To identify the thickness of a film with (11-20) faces giving a band gap of 2.24 eV (tolerance 0.03 eV) for Cd2TeSe (P3m1), we performed HSE06@PBE calculations in GPAW 26.7.0 at several settings. The structures employed here were taken from earlier relaxations performed with PBEsol. Runs are available at 6.7, 8.9, 11.1 and 13.3 Å and at no other settings.

A calculation at 6.7 Å gives a value of 2.44 eV. Since the first run was made at an extreme setting and the value obtained was too high, the remaining settings all lie on one side. Of these, 8.9 Å is the next, and it gives 2.24 eV. This lies within the tolerance, and the search ends here.